For MgNi3C (Pm-3m), the question is which biaxial strain in the (001) plane brings the product of resistivity and mean free path to 11.23 ×10⁻¹⁶ Ω m² within 0.03 ×10⁻¹⁶ Ω m². Calculations with PBEsol in the unnamed plane-wave code were used to find out. For this part of the report, the only settings that could be modelled were -1, 0, +1 and +2 %.

Starting at 0 % gives a value of 10.95 ×10⁻¹⁶ Ω m². The value is below the target, but with only one result the direction is unclear, so I tried -1 % next, which gives 10.93 ×10⁻¹⁶ Ω m².

The value moved away from the target, so +1 %, on the opposite side, was tried next and gives 11.22 ×10⁻¹⁶ Ω m². The result is within the tolerance of the target, so the search finished after three runs.